For AlGaIn2Sb4 (R3m), the biaxial strain in the (0001) plane is varied until the volume per atom comes to 33.118 Å³ within 0.070 Å³. Method: PBEsol, program: VASP. No settings other than 0, +1, +2 and +3 % can be run.

The first run is made at 0 %. Result: 31.756 Å³. The value so far is too low. Since stretching a crystal usually gives it more volume, the next setting was taken on the side this indicates: +2 %, which gave 32.647 Å³.

A straight line through the last two runs reaches the target at about +3.1 %. The nearest available setting, +3 %, gives 33.108 Å³. The value is within the tolerance, and the search was stopped here, after three runs.